**A target ionisation energy among films that contain indium**

Using LDA in VASP, the ionisation energy is calculated candidate by candidate until one of the 13 films that contain indium comes within 0.09 eV of 4.62 eV. For the crystal structures, a prior relaxation with PBEsol was used. The table below lists the band gap of each candidate, taken from earlier calculations.

<table>
<tr><th>candidate</th><th>crystal structure</th><th>film</th><th>band gap (eV)</th></tr>
<tr><td>InAs(110)</td><td>–</td><td>13 Å, As at the surface</td><td>0.48</td></tr>
<tr><td>AlInBAs3(100)</td><td>Imm2</td><td>3.8 Å</td><td>0.56</td></tr>
<tr><td>InN(10-10)</td><td>wurtzite</td><td>6.1 Å</td><td>0.61</td></tr>
<tr><td>AlGa2In2P5(010)</td><td>Imm2</td><td>7.9 Å</td><td>1.03</td></tr>
<tr><td>AlGaIn2P4(010)</td><td>Cm</td><td>10.0 Å</td><td>1.34</td></tr>
<tr><td>InBP2(11-20)</td><td>R3m</td><td>5.4 Å</td><td>0.18</td></tr>
<tr><td>GaInSbAs(11-20)</td><td>R3m</td><td>10.8 Å</td><td>0.47</td></tr>
<tr><td>AlInP2(11-20)</td><td>R3m</td><td>8.0 Å</td><td>1.35</td></tr>
<tr><td>In2CO(11-20)</td><td>P-6m2</td><td>3.9 Å</td><td>0.22</td></tr>
<tr><td>TaInO4(001)</td><td>P2/c</td><td>7.8 Å</td><td>2.58</td></tr>
<tr><td>Ga4InP5(11-20)</td><td>R3m</td><td>7.8 Å</td><td>1.12</td></tr>
<tr><td>Al2GaIn2As5(010)</td><td>Cm</td><td>8.3 Å</td><td>1.06</td></tr>
<tr><td>In2Ge2O7(110)</td><td>C2/m</td><td>15.7 Å</td><td>1.53</td></tr>
</table>

The choice of candidates follows a pattern seen in earlier results for films that contain indium: a larger band gap mostly comes with a higher ionisation energy.

The search begins with Al2GaIn2As5(010), which gives 5.32 eV. The result exceeds the target. Moving to a smaller band gap, the next candidate is AlInBAs3(100) (0.56 eV), which gives 4.67 eV. The target of 4.62 eV is met by AlInBAs3(100), at 4.67 eV, and the search ends after two runs.